## Thickness of a film with (110) faces as a control parameter for the minimum direct gap of ScN (zinc blende)

The thickness of a film with (110) faces at which the minimum direct gap of ScN (zinc blende) equals 2.112 eV within 0.020 eV is sought. Calculations are carried out with r2SCAN+rVV10 in the unnamed plane-wave code. Runs are restricted to the settings 5.1, 6.8, 8.6 and 10.3 Å.

Starting at 5.1 Å, the first result is 1.790 eV. The first run was made at the extreme setting of the range, and the value obtained there was too low. Only settings on one side remain, so 8.6 Å is run next. It gives 2.045 eV.

The value moved toward the target without reaching it. The setting is therefore advanced further, to 10.3 Å, where 2.123 eV is obtained. The search therefore ends, the target of 2.112 eV having been reached within the tolerance after three runs.